### Selecting one of the crystals that contain nickel by its elastic constant C12

The task: find, among 13 crystals that contain nickel, one with an elastic constant C12 of 283.27 GPa, to within 5.00 GPa. Each candidate is calculated separately with PBEsol in GPAW. We already know the formation energy of every candidate from earlier calculations. Here they are.

```
candidate	structure	formation energy (eV/atom)
NiRuSi	half-Heusler	0.0347
Ni3Cu	Cu3Au type	0.0400
AlGaNi2	Heusler	-0.5454
YNi2	cubic Laves	-0.4451
Ni2AgGe	Heusler	-0.0501
Ta2Al3Ni	P6_3/mmc	-0.4715
Co2NiGe	Heusler	-0.1336
NiRu2Si2Ge	P4/mmm	-0.4532
Ni3Pt	Cu3Au type	-0.0575
Cd3Ni	Cu3Au type	0.0576
NiW3	Fm-3m	0.2619
Al2NiCu	P-6m2	-0.3104
Ni3Au	Cu3Au type	0.1038
```

Among crystals that contain nickel, earlier results link formation energy and elastic constant C12: those with a higher formation energy mostly have a higher elastic constant C12. This helps us pick.

The first candidate is Ni3Pt. Its elastic constant C12 comes out at 194.47 GPa. This is too low. So the next crystal should have a higher formation energy. We take NiW3, with formation energy 0.2619 eV/atom. It gives 283.67 GPa. This crystal meets the target of 283.27 GPa. The search ends after two runs.